Among 11 crystals that contain carbon, we looked for one with a formation energy of 0.2461 eV/atom, allowing 0.0400 eV/atom, and evaluated the candidates one by one with PBE in CP2K 2026.2.

Earlier calculations provide the mean nearest-neighbour distance for the candidates, as summarised in the table.

| candidate | structure | mean nearest-neighbour distance (Å) |
|---|---|---|
| HfSi3Ge2C2 | Cm | 2.0821 |
| NbAlC2 | P4/mmm | 2.1902 |
| Ga2CO | P3m1 | 1.9947 |
| Zr2AlC | P6_3/mmc | 2.4854 |
| Hf3NbC4 | R-3m | 2.2834 |
| ZrWC2 | P-6m2 | 2.2433 |
| TaNbCN | Pmm2 | 2.2416 |
| Si5C3 | Pm | 1.8420 |
| Nb2C | Pbcn | 2.1780 |
| Zr5Al2C3 | R-3m | 2.4511 |
| Si3C | Pmn2_1 | 1.9372 |

Among crystals that contain carbon, a larger mean nearest-neighbour distance has mostly gone with a lower formation energy in earlier results, and this guides which candidate to try. The first candidate is Zr5Al2C3, whose formation energy comes out as −0.7788 eV/atom. The result is under the target, so the next choice was Ga2CO, with its smaller mean nearest-neighbour distance of 1.9947 Å. It gives −0.4367 eV/atom. Too low, so a smaller mean nearest-neighbour distance was needed next. Si5C3, with a mean nearest-neighbour distance of 1.8420 Å, yields 0.2681 eV/atom. This is within the tolerance, so the crystal sought has been found after three runs.